## Locating the biaxial strain in its plane at which B2SbN (single layer) attains a prescribed mean nearest-neighbour distance

We ask what biaxial strain in its plane brings the mean nearest-neighbour distance of B2SbN (single layer) to 1.6557 Å, allowing a deviation of 0.0004 Å. The answer is sought through calculations with PET-MAD-S 1.6 in UPET. Only the settings 0, +0.75, +1.5 and +2.25 % are open to calculation, which means that the value in question has to be located within this fixed set.

Starting at +1.5 %, one obtains 1.6527 Å.

It is known that stretching a crystal usually moves its atoms apart. With the current value too low, this fixes the side on which the search must continue, and the run with +2.25 % returned 1.6558 Å.

The value is within the tolerance, so the search stops at this point.

If one interpolates between the runs, the value of exactly 1.6557 Å corresponds to about +2.226 %.